## Search for a target band gap among crystals that contain zinc

Among 10 crystals that contain zinc, one with a band gap of 1.63 eV within 0.08 eV is sought. Candidates are calculated one after another using PBEsol in VASP 6.6.1.

The table below lists the formation energy of each candidate, taken from earlier calculations.

```
candidate,formation energy (eV/atom)
ZnIn2Ni (P-3m1),-0.07
ZnCuAgSnTe4 (Ama2),-0.14
Zn4TeSe2S (I-42m),-0.62
Mg3Zn5Se8 (Pm),-0.86
YZnFeO4 (R3m),-2.14
Ca2ZnAg (Amm2),-0.26
MgZn2Se2S (Cmc2_1),-0.90
CaZn9Co2 (P6/mmm),-0.04
Zn2CdSeS2 (I-4m2),-0.69
HfZnO3 (R32),-2.69
```

The choice of candidates rests on a trend seen in earlier results for crystals that contain zinc, where a higher formation energy mostly comes with a smaller band gap. The first candidate is HfZnO3, with a band gap of 3.29 eV. As the result exceeds the target, the next candidate has a higher formation energy. This is MgZn2Se2S, at -0.90 eV/atom, which gives 1.96 eV. By a linear estimate, the target corresponds to a formation energy of about -0.46 eV/atom. Zn4TeSe2S, whose formation energy of -0.62 eV/atom is nearest among the remaining candidates, yields 1.29 eV. A linear estimate from the last two results puts the target near a formation energy of -0.76 eV/atom. The nearest remaining candidate is Zn2CdSeS2, at -0.69 eV/atom, which yields 1.25 eV. The result for Zn2CdSeS2 moved away from the target, contrary to the rule of thumb, so the formation energy does not determine the outcome alone. The search continues. Since the result is too low, Mg3Zn5Se8 is chosen next for its lower formation energy (-0.86 eV/atom). Its calculation yields 1.64 eV. This crystal thus meets the target of 1.63 eV within the tolerance and ends the search after five runs.